The aim is to find the biaxial strain in the (001) plane at which Al2Ga2InAs5 (Cm) has a strain normal to the plane of 1.78 %, to within 0.20 %. Each run uses PET-OMAD-S in UPET. Runs can be performed at -2, -1, +1 and +2 % and at no other settings.

Run one is made at +2 % and gives -1.67 %.

The value so far is too low. Since a crystal that is stretched in a plane usually gets thinner across it, the next setting is +1 %. It gives -0.85 %.

A linear estimate from the last two results puts the target near -2.2 %. The closest setting available, -2 %, gives 1.71 %.

The search ends here, after three runs. The result is within the tolerance.